# Worked example: searching crystals that contain magnesium for a given band gap

Problem: which of 15 crystals that contain magnesium has a band gap of 3.262 eV, within 0.100 eV? The band gap is calculated for one candidate at a time with r2SCAN in the unnamed plane-wave code. Here are the candidates together with their mean nearest-neighbour distance, taken from earlier calculations.

```
candidate,mean nearest-neighbour distance (Å)
MgZn2Te2Se (Cm),2.57
MgCdHg3S5 (Imm2),2.53
Mg3ZnTe4 (P-43m),2.72
La4MgZn3 (Im-3m),3.29
Mg2Hg3Te5 (I-4m2),2.82
MgTiTa2O8 (P2),1.92
Mg2SnO4 (Imma),2.02
NaMgBi (P4/nmm),3.06
Na4Mg4Sb3P (Cm),2.80
MgCo6Si6 (P6/mmm),2.34
Mg3N2 (R-3c),2.09
MgSnAsP (I2_12_12_1),2.56
Mg3BeC2 (Pn-3m),2.26
MgZrO3 (Imma),2.04
MgTe (zinc blende),2.80
```

Here we rely on earlier results for crystals that contain magnesium, in which a larger mean nearest-neighbour distance mostly goes together with a smaller band gap.

1. For MgCdHg3S5, the first candidate, the result is 0.736 eV.
2. As the value falls short of the target, the next candidate should have a smaller mean nearest-neighbour distance. This is MgTiTa2O8, at 1.92 Å, which gives 3.207 eV.

The search ends with MgTiTa2O8 at 3.207 eV, after two runs.